Which of 13 crystals of three elements has a minimum direct gap of 3.8 eV, within 0.2 eV? The minimum direct gap is calculated with PBE0 in VASP 6.6.1, one candidate at a time. Geometries come from a prior relaxation with LDA. Known for all candidates is the mean atomic mass, listed here:

| candidate | mean atomic mass (u) |
|---|---|
| Cd2SeS (P3m1) | 84.0 |
| TaAlO4 (I-4m2) | 45.3 |
| La3ScO6 (P3m1) | 55.8 |
| Na2Mg3Te4 (P-43m) | 69.9 |
| Cd3TeS2 (P3m1) | 88.2 |
| GaInSb2 (P-4m2) | 107.0 |
| Ga3AsP2 (P3m1) | 57.7 |
| BaZrO3 (cubic perovskite) | 55.3 |
| ZrSi2O6 (C222) | 27.0 |
| YAlO3 (P3m1) | 32.8 |
| GaInAs2 (P-4m2) | 83.6 |
| BaTiO3 (Amm2) | 46.6 |
| Na2Cd3Te4 (P-43m) | 99.3 |

Earlier results for crystals of three elements show that those with a higher mean atomic mass mostly have a smaller minimum direct gap, and this guides the choice. YAlO3 comes first. Its minimum direct gap is 5.7 eV. That is too high, so a crystal with a higher mean atomic mass comes next: La3ScO6, with 55.8 u. It gives 5.9 eV. Contrary to the rule of thumb, La3ScO6 lands further from the target. Mean atomic mass alone does not decide the outcome, and the search continues. Since the value is too high, GaInAs2 follows, with its higher mean atomic mass of 83.6 u. The result is 1.5 eV. The last two results, joined by a straight line, suggest a mean atomic mass of about 69.1 u. Among the remaining crystals, Na2Mg3Te4 at 69.9 u is closest. It gives 3.8 eV. This crystal is the one that was looked for, so the search ends here.